The aim was to find the biaxial strain in the (0001) plane that brings the in-plane stress of ScGe2SbTe5 (P3m1) to 1.0 GPa, within a tolerance of 0.1 GPa, on the basis of rev-vdW-DF2 calculations carried out in VASP 6.6.1. Runs can be carried out only at -1.5, -0.75, +0.75 and +1.5 %, with no intermediate settings.

We began at +1.5 %, which yields 1.2 GPa.

It is known that more stretching needs more tensile stress. As the value reached so far is too high, the search moves to the side this points to, where +0.75 % gives 0.6 GPa. Although the target of 1.0 GPa falls between the results for +0.75 % and +1.5 %, which are neighbours among the available settings, neither lies within the tolerance. We therefore report +1.5 % as the closest setting, with 1.2 GPa. A straight line through the two results crosses the target at about +1.25 %.